The search covers 10 crystals of space group R3m. The target is a mean nearest-neighbour distance of 2.964 Å with a tolerance of 0.030 Å, and each candidate is calculated singly with PBE in the unnamed plane-wave code.

The mean atomic mass of each candidate needs no new calculation. It is given in the table below.

```
candidate     mean atomic mass (u)
CdSnTeSe                    109.42
BaSiGe                       79.35
Ga5Sb2As3                    81.69
Mg2Zn3Te3Se2                 78.55
AlInBiP                      95.44
Cd3Hg2Se2S3                  99.25
Cd3Hg2SeS4                   94.56
Si5Pb3                       95.25
TaNb2MoC3                    71.25
ZnGeN2                       41.51
```

Earlier work on crystals of space group R3m links the mean atomic mass to the mean nearest-neighbour distance. Where the mean atomic mass is higher, the mean nearest-neighbour distance is mostly larger as well. This guides the selection.

BaSiGe is calculated first. The result is 2.850 Å. The target lies above this value. The next crystal should have a higher mean atomic mass, and Cd3Hg2SeS4, at 94.56 u, is chosen. Its result is 2.583 Å. With Cd3Hg2SeS4, the value moved away from the target instead of toward it. The mean atomic mass does not account for everything. The search is continued. Since the result is too low, a candidate with a higher mean atomic mass is chosen. CdSnTeSe has a mean atomic mass of 109.42 u and gives 2.984 Å. With this result the sought crystal is found. The search is complete.